To find where the lattice parameter a of Ni6SiGe (P4/mmm) equals 3.5228 Å within 0.0080 Å, we vary the share of Ni replaced by Al and calculate each setting with PBEsol in Quantum ESPRESSO. We compute this quantity only at 0, 4.17, 8.33 and 16.67 %.

The search begins at 16.67 %, which yields 3.6572 Å. The search starts at one end of the range, where the value turns out too high. The remaining settings all lie on one side, and the run with 8.33 % returns 3.5674 Å. A straight line through the last two runs reaches the target at about 4.2 %. The nearest available setting, 4.17 %, gives 3.5229 Å. The result meets the tolerance, and no further runs are needed.